The target is a density of 4.956 g/cm³ for AgBr (zinc blende), within 0.030 g/cm³, and the setting to find is the share of Br replaced by Cl. The runs used PET-MAD-S 1.6 in UPET 0.3.1. Settings other than 0, 25, 75 and 100 % cannot be run.

I started at 0 %, which gives 5.111 g/cm³. With the first run at the limit of the range giving a value that was too high, every remaining setting lies on one side of it. Next in line was 75 %, which gave 4.614 g/cm³. The linear estimate from the last two runs is about 23 %. The closest setting available is 25 %, giving 4.961 g/cm³. This lies within the tolerance of the target, which ends the search.